At what pressure does YNbCoAu (Amm2) reach a lattice parameter b of 3.1924 Å, within 0.0060 Å? I addressed this with a series of PBEsol calculations in GPAW 26.7.0. Calculations can be carried out only at the following settings: 0, 3, 6 and 12 GPa.

The first run, at 0 GPa, gave 3.3215 Å. It is known that pressure usually shortens the lattice parameters. As my value so far was too high, I moved to 3 GPa, where the calculation gave 3.2839 Å.

A linear estimate from the last two runs places the target near 10.3 GPa. I therefore ran at 12 GPa, the closest setting available, and obtained 3.1934 Å. This lies within the tolerance around the target of 3.1924 Å, so I ended the search after three runs.